# Selecting from crystals that contain silicon by density

We calculate the density of 8 crystals that contain silicon one after another, with WC in SIESTA 5.4.2, until one lands within 0.10 g/cm³ of 3.37 g/cm³.

The following list shows the mean atomic mass, known for all candidates.

```
candidate,mean atomic mass (u)
Co2Ni2Si3Ge (Pm),49.02
SiSnC2 (P-4m2),42.70
SiC (wurtzite),20.05
NbMnSi (P-62m),58.64
TiNbMo2Si4 (Pmm2),55.63
NiSi2 (fluorite),38.29
ZrNiSi2 (P4/mmm),51.52
SiGe2Sn (Cm),73.01
```

In crystals that contain silicon, a higher mean atomic mass usually comes with a higher density, according to earlier results. The search relies on this.

The candidate NbMnSi goes first and gives 7.20 g/cm³. The value is too high. Next comes SiC, with a lower mean atomic mass of 20.05 u, and it gives 3.17 g/cm³. Since the value is too low, we choose SiSnC2, whose mean atomic mass is higher at 42.70 u. Its result is 5.40 g/cm³. The result exceeds the target. We move to a lower mean atomic mass and pick NiSi2 (38.29 u), which gives 4.80 g/cm³. After four runs, no candidate remains in the expected range. Judging by the results and the rule behind the search, the wanted crystal should have a mean atomic mass between 20.05 u and 38.29 u. No untried crystal lies there. The closest result comes from SiC, with 3.17 g/cm³.